**Finding the pressure that gives Li2Se (antifluorite) its target volume per atom**

We want the pressure at which the volume per atom of Li2Se (antifluorite) comes to 15.606 Å³, give or take 0.100 Å³. Calculations with PBEsol in GPAW should tell us. The settings available for runs are 0, 2, 4, 6 and 8 GPa, and only those.

At 8 GPa, the first result is 15.117 Å³. So far the result is too low. We know that pressure lowers the volume per atom, so that points to 4 GPa as the next setting. It gives 16.209 Å³. From the last two runs, a linear estimate lands at about 6.2 GPa. The closest setting we can use is 6 GPa. Result: 15.621 Å³. Close enough to the target of 15.606 Å³, so we are done after three runs.